At what biaxial strain in its plane does Ge2SeS (single layer) have an electron affinity of 3.496 eV, within 0.020 eV? HSEsol runs in VASP are used to find out. All crystals were relaxed with PBEsol first. At 0, +1, +2 and +4 % a run is possible, and at no other setting.

A first calculation at +2 % returns 3.347 eV. That is too low. One run cannot show which way to go, so a second one follows at 0 %. It gives 3.172 eV. The last two results, joined by a straight line, point to about +3.7 %. At +4 %, the closest setting, the value is 3.499 eV. Close enough to 3.496 eV. The search stops after three runs.